Finding a crystal with a target minimum direct gap among crystals of three elements

Among 12 crystals of three elements, I looked for one with a minimum direct gap of 7.9 eV (within 0.2 eV), calculating candidates one by one with PBE in CP2K 2026.2. Before these calculations, the structures were relaxed with a different method, PBEsol. Each candidate's mean atomic mass, which was available beforehand, is given below.

```
candidate,structure,mean atomic mass (u)
TiMnO3,R-3,30
HfSi5C6,P3m1,33
BaFe2Se4,P6_322,81
GaInN2,P3m1,53
Rb6BrCl5,Cmmm,64
AlCuO2,P6_3/mmc,31
ZrTiO4,I-4m2,34
BaPTe3,P2_1/c,110
NaLi4F5,I4/mmm,15
Li2PtH4,I4/mmm,30
InAlSb2,R3m,96
Si7SnC8,R3m,26
```

Among crystals of three elements, a higher mean atomic mass has generally gone together with a smaller minimum direct gap in earlier results. The selection here is guided accordingly.

Starting with Li2PtH4, the result is 2.2 eV. Too low, so NaLi4F5 was next, as its mean atomic mass of 15 u is lower. The result was 8.0 eV. This crystal is accordingly the one that was being looked for, and no further candidates need to be examined.